I looked for the biaxial strain in the (010) plane at which SrZr2PbO6 (Pmm2) has a density of 6.357 g/cm³, allowing 0.010 g/cm³ either way, using PBE in Quantum ESPRESSO. Only the settings -1.6, -0.8, 0, +0.8 and +1.6 % can be run, and no values in between.

A first run at 0 % gave a value of 6.424 g/cm³. It is known that stretching a crystal usually lowers its density. As the value was too high, the next run used +0.8 %, and the result was 6.355 g/cm³. As this is within the tolerance, no further runs were needed. The search took two runs in total. Interpolating between the runs, exactly 6.357 g/cm³ would be reached at about +0.777 %.